For Ga8As5P3 (P2), the strain along [100] under uniaxial stress is varied until the volume per atom comes to 21.564 Å³ within 0.010 Å³, with each run calculated by r2SCAN in VASP. We can run the calculations at -2.25, -1.5, -0.75 and 0 %, and at no other settings.

Starting at 0 %, the calculation gives 21.754 Å³.

So far the result is too high. It is known that stretching a crystal usually gives it more volume. Following this, the search moves to -0.75 % and obtains 21.663 Å³.

Using a straight line through the two latest results gives about -1.57 %, and the run at -1.5 %, the nearest setting, gives 21.570 Å³.

This lies within the tolerance, so the search ends here.

All of the runs mentioned above appear in the following table, in the order they were carried out.

```
strain (%)  volume per atom (Å³)
0                         21.754
-0.75                     21.663
-1.5                      21.570
```